Screening crystals that contain oxygen by maximum atomic spin moment

The task was to find, among 13 crystals that contain oxygen, one whose maximum atomic spin moment was 1.079 μB within 0.100 μB. Candidates were calculated one at a time with PBE in CP2K 2026.2. Before these calculations, the crystal structures were relaxed with PBEsol.

Values of density of states near the Fermi level for all candidates were already available from earlier calculations:

```
candidate  structure  DOS within 0.2 eV of the Fermi level (states/eV per atom)
Sr2TaFeO6     P4/mmm                                                        0.2
KCrSbO3         Imm2                                                        0.3
La2VZnO6      P4/mmm                                                        0.3
KHf2FeO6        Pmmm                                                        0.2
BaTi3O6          R32                                                        0.5
BaMoB2O6         R-3                                                        0.8
ZrRuPb2O6       I4mm                                                        0.3
La2NiSnO6     P4/mmm                                                        0.1
BaSrRu2O6     P4/mmm                                                        1.0
Sr2NbRuO6     P4/mmm                                                        0.5
Y2AlRuO6      P4/mmm                                                        0.4
CaHfFe2O6        R32                                                        0.5
NbVO4          P-4m2                                                        0.2
```

Among crystals that contain oxygen, earlier results had shown that the maximum atomic spin moment was mostly smaller where the density of states near the Fermi level was higher. We used this to pick candidates.

1. We started with NbVO4, which gave 1.932 μB.
2. Since the result was too high, we chose Y2AlRuO6, with a higher density of states near the Fermi level of 0.4 states/eV per atom. It gave 0.000 μB.
3. The result was below the target, so La2VZnO6 came next, at a lower density of states near the Fermi level of 0.3 states/eV per atom. It gave 1.079 μB.

It met the target of 1.079 μB, so no further crystals were examined.